Using PBEsol in VASP, I searched for the pressure at which LiZn4Bi2P (P4/mmm) has a lattice parameter a of 4.09 Å, to within 0.01 Å. The available runs cover 0, 1.5, 3 and 4.5 GPa and nothing in between.

I start at 0 GPa and get 4.27 Å. At this point the value was too high, and it is known that pressure usually shortens the lattice parameters. Following that, I tried 1.5 GPa, which gave 4.20 Å. A linear estimate gives about 3.9 GPa. The nearest available setting is 4.5 GPa, and there the value is 4.09 Å. This lies close enough to the target of 4.09 Å, and I stopped after three runs.